### Screening crystals that contain sulfur for a target minimum direct gap

Which of 9 crystals that contain sulfur has a minimum direct gap of 2.39 eV, to within 0.08 eV? To answer this, candidates are calculated one after another with PBEsol in SIESTA. The crystal structures used in these calculations had previously been relaxed with PBE. The following table gives the known mean atomic mass for every candidate.

```
candidate   structure  mean atomic mass (u)
Y4S5O              Cm                  53.2
CdS          wurtzite                  72.2
Pb2SeS           R-3m                 131.4
Ge4Se5S3           C2                  65.1
CaY2S4         spinel                  49.4
Ba3ZnP2S       P4/mmm                  81.6
SnPb4Se3S2       R-3m                 124.9
La4S5O             Cm                  73.2
CaLu2S4        spinel                  74.0
```

The choice of candidates is guided by earlier results for crystals that contain sulfur, in which a higher mean atomic mass mostly accompanies a smaller minimum direct gap.

For SnPb4Se3S2, the first candidate, the minimum direct gap comes out as 0.25 eV. This is too low, so a crystal with a lower mean atomic mass is taken next. The choice is Y4S5O, with a mean atomic mass of 53.2 u, and it gives 2.15 eV. The value is below the target. A lower mean atomic mass is therefore sought, and CaY2S4 (49.4 u) is calculated next, giving 2.37 eV. This crystal therefore meets the target of 2.39 eV, and the search concludes after three runs.